Which of the crystals that contain zinc has the wanted shear modulus

Goal: among 13 crystals that contain zinc, find one whose shear modulus is 107.33 GPa within 3.00 GPa. Calculations use r2SCAN in the unnamed code, one crystal at a time. Earlier calculations give the volume per atom of each candidate. They are listed below.

| candidate | volume per atom (Å³) |
|---|---|
| Mg3Zn2Hg3Se8 (Cmm2) | 26.5 |
| ZnCd3Te2S2 (Cmm2) | 28.4 |
| Ac2ZnPb (Heusler) | 33.3 |
| MgZn3C4N8 (R-3m) | 10.7 |
| HfZn3AlGa2 (C2/m) | 17.7 |
| ZnSiN2 (R3m) | 10.5 |
| Mg2ZnO3 (P2_1/m) | 9.4 |
| Li2ZnAl (F-43m) | 14.7 |
| ZnHgS2 (P6_3mc) | 22.6 |
| MgZn3O4 (Pm-3m) | 9.6 |
| YZn2 (cubic Laves) | 18.8 |
| ZnAg2SiSe4 (I-4) | 24.1 |
| K2ZnCdP2 (P-6m2) | 26.1 |

Earlier results for crystals that contain zinc show that a larger volume per atom mostly goes with a lower shear modulus. This guides the choice. The first candidate is Li2ZnAl. Its shear modulus comes out as 41.94 GPa. Below target. MgZn3O4 has a smaller volume per atom, 9.6 Å³, and gives 88.51 GPa. Too low. Next is Mg2ZnO3, whose volume per atom is smaller, at 9.4 Å³. The result is 107.97 GPa. This crystal is the one we were looking for.